To find the biaxial strain in the (0001) plane that gives Al4InAs2P3 (R3m) a band gap of 1.712 eV (within 0.007 eV), we ran a series of r2SCAN calculations in VASP 6.6.1. Structural relaxation was done separately, with PBE, ahead of the calculations reported here. Only the settings 0, +0.8, +1.6 and +2.4 % can be used here, so any value in between has to be judged from these runs.

A first calculation at 0 % returns 1.649 eV. We began at the edge of the range of settings, and the value fell short. The search can only continue on the remaining side, and the next candidate is +0.8 %, giving 1.712 eV. That meets the target within the tolerance, which ends the search after two runs.